The target is a minimum direct gap of 3.06 eV, within 0.09 eV. The candidates are 12 crystals of four elements. They are calculated one after the other with PBE in Quantum ESPRESSO 7.5. The volume per atom of every candidate has been calculated before. These values appear in the table.

```json
[
  {"candidate": "Y2ScAlO6", "structure": "P-6m2", "volume per atom (Å³)": 12.9},
  {"candidate": "Mg2HfSn2O8", "structure": "C2/m", "volume per atom (Å³)": 13.0},
  {"candidate": "Sc2BeP2Se", "structure": "P-6m2", "volume per atom (Å³)": 22.4},
  {"candidate": "LaScAl2O6", "structure": "I-42m", "volume per atom (Å³)": 10.4},
  {"candidate": "Rb2ZrWCl6", "structure": "P-3m1", "volume per atom (Å³)": 27.5},
  {"candidate": "SrTi2PbO6", "structure": "Amm2", "volume per atom (Å³)": 13.7},
  {"candidate": "ZrGe2SnO6", "structure": "P4/mmm", "volume per atom (Å³)": 13.7},
  {"candidate": "Au2BiAsO8", "structure": "C2", "volume per atom (Å³)": 17.4},
  {"candidate": "Ba4NaSb3O", "structure": "I4/mcm", "volume per atom (Å³)": 35.6},
  {"candidate": "LaGa2BiO6", "structure": "I-42m", "volume per atom (Å³)": 12.0},
  {"candidate": "Ba2LiReO6", "structure": "Fm-3m", "volume per atom (Å³)": 13.7},
  {"candidate": "ZrHf2TiO8", "structure": "Amm2", "volume per atom (Å³)": 11.1}
]
```

Earlier results for crystals of four elements show that a larger volume per atom mostly goes with a smaller minimum direct gap. This guides the choice among these candidates.

For the first candidate, ZrGe2SnO6, the minimum direct gap is 1.60 eV.

Below target. We move to a smaller volume per atom and calculate LaScAl2O6, at 10.4 Å³. This gives 3.09 eV.

This is within the tolerance. The search is complete.